Tuning the mean nearest-neighbour distance of MoP (WC type) by biaxial strain in the (0001) plane

For MoP (WC type), we look for the biaxial strain in the (0001) plane that gives a mean nearest-neighbour distance of 2.417 Å, accepting a deviation of 0.001 Å. The runs are done with CP2K 2026.2 at the LDA level. Each run must use one of the settings -2.25, -1.5, -0.75 and 0 %. Other settings are not available.

At 0 %, the first calculation gives 2.428 Å. Known from physics: stretching a crystal usually moves its atoms apart. With the current value too high, the search moves to -1.5 % and obtains 2.417 Å. With this, the target of 2.417 Å is met within the tolerance, and the search stops.